## A search among crystals of space group Amm2 for a given density

Which of 16 crystals of space group Amm2 has a density of 4.93 g/cm³, within 0.20 g/cm³? To find out, we calculate the density for one candidate after another with SevenNet-0 in SevenNet 0.13.0.

Below, each candidate is shown with its mean atomic mass, known beforehand.

| candidate | mean atomic mass (u) |
|---|---|
| AuPd5Sn2 | 121 |
| Ba2TiSnO6 | 54 |
| KScRu2O6 | 38 |
| KYHf2O6 | 58 |
| Ba2HfTiO6 | 60 |
| TaNbVN3 | 61 |
| ZrHf2MoO8 | 56 |
| V2AsPO8 | 28 |
| SiGe6Pb | 84 |
| Sr3ZnHF7 | 39 |
| Hf2SnPbO6 | 78 |
| TiWSi4 | 57 |
| BaCaZr2O6 | 46 |
| MnFe2Co2Ni7 | 58 |
| NbMoO5 | 38 |
| Mg3CdS4 | 39 |

To pick candidates, we rely on what earlier results for crystals of space group Amm2 show: those with a higher mean atomic mass mostly also have a higher density.

The first candidate is Sr3ZnHF7, and its density comes out as 4.07 g/cm³.

Because the result is too low, we choose BaCaZr2O6 next, whose mean atomic mass of 46 u is higher. Its value is 5.03 g/cm³.

Since the result agrees with the target value, 4.93 g/cm³, within the tolerance, this is the crystal we wanted.